The mean nearest-neighbour distance of Ti2CrMo5N8 (P3m1) depends on the biaxial strain in the (0001) plane. The aim is a value of 2.1448 Å, within 0.0010 Å. The runs use PET-OMat-S in UPET 0.3.1. Calculations are available only at 0, +1, +2 and +3 %.

The starting point is 0 %. There the value is 2.1260 Å.

A result that is too low calls for a change of setting. The change is chosen because stretching a crystal usually moves its atoms apart. +1 % is taken next. It yields 2.1350 Å.

By a straight line through the last two results, the target lies at about +2.1 %. Of the available settings, +2 % is nearest. It yields 2.1443 Å.

This is within the tolerance. The search ends here.